Which pressure brings the lattice parameter a of ScAl2InO6 (P-3m1) to 3.19 Å, give or take 0.01 Å? The answer comes from PET-MAD-S 1.6 calculations in UPET. No values are stored for settings other than 0, 3, 6 and 9 GPa.

At 0 GPa, the starting run gives 3.24 Å. So far the result is too high, and pressure usually shortens the lattice parameters. This points to 6 GPa as the next setting. It gives 3.21 Å. Following a straight line through the last two points, the target should be reached near 10.0 GPa. At 9 GPa, the closest available setting, the result is 3.19 Å. Since this lies within the tolerance of the target, no further runs are needed.

Below is a record of each run described so far, listed in the order in which it was carried out.

```
pressure (GPa),a (Å)
0,3.24
6,3.21
9,3.19
```